## Density of AlB3As4 (P-43m) as a function of biaxial strain in the (001) plane

The question is which biaxial strain in the (001) plane gives AlB3As4 (P-43m) a density of 4.786 g/cm³, allowing 0.010 g/cm³. It is settled by PBEsol calculations in GPAW 26.7.0. The data cover the settings -4.5, -3, -1.5 and 0 % and no others.

At 0 %, the starting point, the result is 4.696 g/cm³. So far the result is too low, and stretching a crystal usually lowers its density. The search therefore moves to -3 %, which gives 4.889 g/cm³. Drawing a straight line through the two latest results puts the target near -1.4 %. At -1.5 %, the nearest setting, the result is 4.790 g/cm³. The search is complete after three runs, since the result lies within the tolerance.